Selection from crystals that contain antimony on the basis of minimum direct gap

Among 11 crystals that contain antimony, the one with a minimum direct gap of 3.58 eV, within 0.07 eV, was sought. The minimum direct gap was calculated for one candidate at a time at the r2SCAN level with GPAW. Values of the mean atomic mass, available for all candidates beforehand, are collected below.

```
candidate,structure,mean atomic mass (u)
AlGa2SbP2,I-4m2,58.4
K2AgSbS4,Fddd,54.5
Al4GaSb4As,Cm,74.0
AlIn2SbAs2,I-4m2,88.0
B3Sb2As,I-4m2,58.5
Al2In4Sb3P3,Cm,81.0
Ga4SbAs3,Pmm2,78.2
Mg3Sb2,Pn-3m,63.3
Rb2NaSbCl6,Fm-3m,52.8
Al3Sb2As,Imm2,66.6
InBSbAs,R3m,80.6
```

Earlier results for crystals that contain antimony show that those with a higher mean atomic mass mostly have a smaller minimum direct gap. This trend was used to guide the choice of candidates.

Initially, K2AgSbS4 was calculated, and its minimum direct gap was found to be 2.17 eV. This result is too low, so a crystal with a lower mean atomic mass was chosen next: Rb2NaSbCl6, whose mean atomic mass is 52.8 u. It gave 3.56 eV. Agreement within the tolerance was thereby obtained, and the search among the crystals was ended after two runs.